### Finding the pressure that gives SrHfSnPbO6 (Pmmm) a target volume per atom

We look for the pressure at which SrHfSnPbO6 (Pmmm) has a volume per atom of 13.2 Å³, within 0.1 Å³, using MACE-MPA-0 calculations in MACE. Calculations are available only at the following settings: 0, 3, 6, 9 and 12 GPa.

The search begins at 0 GPa, with a result of 14.1 Å³. The value so far is too high. Since pressure lowers the volume per atom, the next run moves to 3 GPa, which gives 13.8 Å³. The linear estimate from the last two runs is about 9.0 GPa. We take 9 GPa, the nearest setting available, and obtain 13.4 Å³. The last two runs, joined by a straight line, point to about 12.0 GPa. The run at 12 GPa, the nearest setting, gives 13.2 Å³. The run at 12 GPa gives 13.2 Å³, which meets the target. That ends the search after four runs.